Finding the biaxial strain in the (10-10) plane that gives Te (P3_121) the density we want

Suppose we want the density of Te (P3_121) to be 6.01 g/cm³, give or take 0.01 g/cm³. What biaxial strain in the (10-10) plane is needed? Calculations with PBE, using VASP, will tell us. You cannot pick any setting you like, though. A run can be carried out at -1.5, -0.75, 0, +0.75 and +1.5 % only.

Starting at 0 %, we obtain 6.04 g/cm³. At the moment the value is too high. It helps to recall that stretching a crystal usually lowers its density. Following this, we choose +0.75 %, and the result is 6.01 g/cm³. That is close enough to the target of 6.01 g/cm³, and we can stop.